# Finding the share of As replaced by P that gives BeGeAs2 (R3m) a target volume per atom

The question is which share of As replaced by P brings the volume per atom of BeGeAs2 (R3m) to 18.54 Å³ within 0.10 Å³. I calculate this with PBE in GPAW. I can give results for 0, 25, 50, 75 and 100 % only, since these are the settings at which runs are possible.

Starting at 25 %, I get 19.79 Å³.

The result lies above the target, but the direction is not yet clear from one run, so I try 75 %. That gives 18.53 Å³.

This result is within the tolerance, which ends the search after two runs.